### The strain along [0001] under uniaxial stress at which GaN (wurtzite) reaches the transverse strain I was after

My question here is simple: what strain along [0001] under uniaxial stress brings the transverse strain of GaN (wurtzite) to 0.175 %, give or take 0.040 %? To find out, I ran PBE calculations in CP2K 2026.2. I could only run the calculations at -2, -1, +1 and +2 %, so the answer has to come from those settings.

I began with +2 %, which gives −0.353 %. So far the value was too low. It is well established that a crystal that is stretched in one direction usually shrinks across it, so the next setting to try was +1 %, and it gave −0.182 %.

The linear estimate from the last two runs is about −1.1 %. The nearest setting I can use is −1 %, which gives 0.188 %. This falls within the tolerance, and I stopped there.